We seek the strain along the line at right angles to a shortest lattice vector under uniaxial stress at which the ionisation energy of ZrHfSe4 (single layer) equals 5.392 eV to within 0.010 eV. The calculations use PBEsol as implemented in GPAW. Runs are limited to -2.4, -1.2, 0, +1.2 and +2.4 %, and no intermediate settings are available.

We begin at +2.4 %, which gives 5.515 eV. A value that is too high at the outermost setting leaves only one direction for the search. The next run therefore used +1.2 %, and the value obtained was 5.510 eV. This step went the right way without reaching the target. Continuing in the same direction to 0 % gives 5.488 eV. Since the last step moved toward the target but fell short, the next setting is -1.2 %, further along. The result is 5.393 eV. The result is within the tolerance of the target value, so no further runs are needed.